Which of 13 films with (010) faces has a band gap of 5.42 eV, within 0.10 eV? We calculate the band gap one candidate at a time with HSE06 in the unnamed plane-wave code. Earlier calculations give the mean nearest-neighbour distance of each candidate:

| candidate | crystal structure | film | mean nearest-neighbour distance (Å) |
|---|---|---|---|
| BaMgF4(010) | Cmc2_1 | 7.3 Å | 2.075 |
| SrN6(010) | Fddd | 5.7 Å | 1.368 |
| Sc2TeS2(010) | Immm | 7.6 Å | 2.581 |
| Ga2In2Te5S(010) | Cm | 8.3 Å | 2.555 |
| SrCa4O5(010) | C2/m | 6.8 Å | 2.240 |
| Ga2O3(010) | Pbcn | 7.5 Å | 1.893 |
| NiWO4(010) | P2/c | 16.9 Å | 1.845 |
| ZnCd2Hg2S5(010) | Cm | 8.1 Å | 2.414 |
| MgHgS2(010) | Cm | 6.2 Å | 2.421 |
| ZnGaAgSe3(010) | Cm | 10.0 Å | 2.428 |
| HfO2(010) | Pnma | 9.9 Å | 2.056 |
| Mg2CdSeS2(010) | Cmc2_1 | 7.1 Å | 2.417 |
| NbGaO4(010) | P2/c | 11.1 Å | 1.880 |

Among films with (010) faces, previous calculations indicate that those with a larger mean nearest-neighbour distance tend to have a smaller band gap. The search uses this trend.

We start with Mg2CdSeS2(010), which gives 3.50 eV. The value is too low. Next comes HfO2(010), with a smaller mean nearest-neighbour distance of 2.056 Å, giving 5.42 eV. The search concludes with this crystal, which matches the target.